# Finding the share of P replaced by As that gives AlP (wurtzite) the lattice parameter a we want

Which share of P replaced by As gives AlP (wurtzite) a lattice parameter a of 3.99 Å, to within 0.01 Å? We find out by calculating with SevenNet-l3i5 in SevenNet. The runs are limited to 0, 16.7, 66.7, 83.3 and 100 %, and nothing in between.

We begin with 100 %, which gives 4.05 Å.

Starting at an end of the range, we get a value that is too high. That leaves one direction to search in. 66.7 % comes next and gives 3.99 Å.

We now hit 3.99 Å within the tolerance, which finishes the search after two runs.